Finding the right electronic permittivity among crystals that contain cadmium

Which of 10 crystals that contain cadmium had an electronic permittivity of 3.250, within 0.100? The electronic permittivity was calculated for one candidate at a time with r2SCAN+D3(BJ) in the unnamed code. For each candidate, the minimum direct gap was known from previous calculations. These values are collected in the following table.

```
candidate,minimum direct gap (eV)
CdCl2 (CdI2 type),4.376
CdS (P6_3mc),1.606
Mg4CdSe4S (Imm2),2.776
CdP2 (Pna2_1),1.964
Zn4CdSe4S (Imm2),1.705
CdCN2 (R-3m),2.827
Cd2SiGeN4 (I-4),2.099
CdCl2 (R-3m),4.376
HfCdO3 (R-3),3.769
CdTiO3 (R3c),3.054
```

Among crystals that contain cadmium, a larger minimum direct gap had mostly gone together with a lower electronic permittivity in earlier results. The search made use of this. HfCdO3 was calculated first. Its electronic permittivity came to 4.288. Since the value was above the target, CdCl2 (CdI2 type) was tried next, with a larger minimum direct gap of 4.376 eV. The result was 3.269. This was the crystal in question, since its value lay within the tolerance of the target.